We want to find the share of Zn replaced by Cd at which MgZnSeS (P3m1) has a Young's modulus of 46.72 GPa, give or take 0.80 GPa. The runs use r2SCAN+D3(BJ)-ATM in the unnamed code. Only the settings 0, 33.3, 66.7 and 100 % can be computed, and the search is restricted to these values.

The search begins at 33.3 %, with a result of 57.13 GPa. This is too high, and one run does not tell us which way to go, so a second run is made at 0 %. It gives 62.12 GPa. The direction was wrong. Going to the other side, to 66.7 %, gives 51.76 GPa. Drawing a straight line through the last two results, we expect the target at about 99 %. The nearest setting we can use is 100 %, and it gives 46.45 GPa. The result lies within the tolerance, which completes the search after four runs.

The table below lists all of the runs described above, in the order in which they were made.

| share replaced (%) | Young's modulus (GPa) |
|---|---|
| 33.3 | 57.13 |
| 0 | 62.12 |
| 66.7 | 51.76 |
| 100 | 46.45 |